The aim is the biaxial strain in its plane that brings the band gap of WS2 (single layer) to 1.9 eV, within 0.1 eV. Calculations with HSE06 in VASP 6.6.1 answer this. The structures had been relaxed with LDA before these calculations. Computations were restricted to -1.5, 0, +1.5 and +3 %.

A first run at 0 % gives 2.5 eV. This exceeds the target, and a single point does not show which way to move. A run at −1.5 % gives 2.6 eV. The result moved away from the target, so the next run is at +3 % in the opposite direction. It gives 1.9 eV. This lies within tolerance, so the search stops after three runs.